Using LDA in SIESTA 5.4.2, we look for the share of Se replaced by S at which GeSnTeSe (R3m) reaches a lattice parameter a of 7.1783 Å, allowing a deviation of 0.0080 Å. We cannot choose the setting freely, because runs are possible only at 0, 33.3, 66.7 and 100 %.

We start at 66.7 % and obtain 7.1593 Å. Too low, then. To learn which way to go, a second run is made at 100 %, and it gives 7.1194 Å. The direction was wrong, and we switch to 0 %, on the other side. There the value is 7.2404 Å. The runs at 0 % and 66.7 % fall on either side of the target, so we try 33.3 % between them. This yields 7.1997 Å. At this point the target of 7.1783 Å is bracketed by the neighbouring settings 33.3 % and 66.7 %, yet both results still miss the tolerance. The closest result belongs to 66.7 %, namely 7.1593 Å. If we join the two results by a straight line, it crosses the target at about 51 %.